This search concerns BN (P6_3/mmc). We want the biaxial strain in the (0001) plane at which its density is 2.414 g/cm³, within 0.010 g/cm³. All runs use rev-vdW-DF2 in Quantum ESPRESSO. The available settings are -2.4, -1.2, 0, +1.2 and +2.4 %. No other values can be used.

First we calculate at 0 %. This gives 2.304 g/cm³.

The value so far is too low. Since stretching a crystal usually lowers its density, we move to −1.2 %. It gives 2.358 g/cm³.

From the last two runs, a straight line points to about −2.4 %. We use −2.4 %, the nearest available setting. The result is 2.417 g/cm³.

That meets the target of 2.414 g/cm³. No more runs are needed.

The following table gives each run from the steps above, in the order they were made.

| strain (%) | density (g/cm³) |
|---|---|
| 0 | 2.304 |
| −1.2 | 2.358 |
| −2.4 | 2.417 |